At which pressure does the lattice parameter a of HgTe (zinc blende) come to 6.5236 Å, within 0.0100 Å? I answered this with calculations using r2SCAN-L in VASP. Only 0, 1, 2 and 4 GPa can be used as settings.

Starting at 0 GPa, I obtain 6.6300 Å. At this point the result was too high. It is known that pressure usually shortens the lattice parameters, so the next run used 2 GPa and gave 6.5243 Å. That is close enough to the target of 6.5236 Å, and no further runs were needed.